A target transverse speed of sound among crystals of space group P31m

Which of 10 crystals of space group P31m has a transverse speed of sound of 1.9 km/s, within 0.1 km/s? Calculations with r2SCAN in VASP are run for one candidate at a time. Previous calculations have determined the mean nearest-neighbour distance of all candidates. The table gives these results.

| candidate | mean nearest-neighbour distance (Å) |
|---|---|
| AlGa2In3Sb6 | 2.7101 |
| Al6As5N | 2.2226 |
| AlIn5N6 | 2.0444 |
| Ga6As5N | 2.2445 |
| Al2GaAg3S6 | 2.4131 |
| AlGa2Ag3S6 | 2.4190 |
| Hg6TeS5 | 2.5933 |
| Cd6TeS5 | 2.5693 |
| CdHg5Se6 | 2.6725 |
| Cd5HgSe6 | 2.6591 |

In crystals of space group P31m, the transverse speed of sound and the mean nearest-neighbour distance have mostly varied in opposite directions in earlier results. The search relies on this tendency when choosing candidates. The first candidate is Hg6TeS5. Its transverse speed of sound comes out as 1.4 km/s. The target lies above this value. The next crystal should have a smaller mean nearest-neighbour distance, and AlGa2Ag3S6, at 2.4190 Å, is chosen. Its result is 2.3 km/s. A straight line through the last two results puts the target at a mean nearest-neighbour distance of about 2.4965 Å. Of the remaining candidates, Cd6TeS5 comes nearest, with 2.5693 Å. It gives 1.8 km/s. This crystal is therefore the one sought, and the search ends.